# Adjusting volume per atom to set the pressure of Sr (fcc)

The aim was a pressure of -1.0 GPa for Sr (fcc), with a tolerance of 0.1 GPa, reached by varying the volume per atom. All runs were done in the unnamed code at the RPBE level. Runs were available for 51.419, 53.756, 56.093, 56.319, 60.768 and 65.442 Å³, and only for these.

The run at 51.419 Å³ came first and yielded 1.7 GPa. The value so far was too high. Because a smaller volume means a higher pressure, the next run used 56.319 Å³, which gave 0.3 GPa. The straight line through the last two points crossed the target at about 60.87 Å³. At 60.768 Å³, the nearest setting, the result was -0.4 GPa. A linear estimate from the last two runs put the target at about 64.58 Å³. The run was made at 65.442 Å³, the closest setting available, and gave -1.0 GPa. Since this met the target within the tolerance, the search was complete after four runs.